For NbP (I4_1md), we searched for the pressure at which the lattice parameter a equals 3.2701 Å to within 0.0020 Å, using PET-OMAD-S+D3(BJ) as implemented in UPET 0.3.1. Only the settings 0, 2, 4 and 6 GPa are accessible in these calculations.

The search begins at 4 GPa, with a result of 3.2732 Å. At this point the value is too high. It is known that pressure usually shortens the lattice parameters. Following this, we chose 6 GPa, which gives 3.2653 Å. The target of 3.2701 Å lies between the results for the neighbouring settings 4 GPa and 6 GPa, but neither result is within the tolerance. The closest is 4 GPa, with 3.2732 Å. A straight line between the two results reaches the target at about 4.8 GPa.